The task is to find the strain along [010] under uniaxial stress that brings the density of TiTaSiGe (Pmm2) to 8.61 g/cm³, within 0.01 g/cm³. Each run is a calculation with r2SCAN in VASP 6.6.1. Runs are possible at -2, -1, 0, +1 and +2 %, and at no other setting.

We begin at 0 %. The result is 8.64 g/cm³.

The current value is too high. We recall that stretching a crystal usually lowers its density. This points to +2 % as the next setting, and the calculation gives 8.58 g/cm³.

A straight line through the two latest results suggests about +1.0 %. Since +1 % is the nearest setting, we run there. It gives 8.61 g/cm³.

This is within the tolerance. No further run is needed.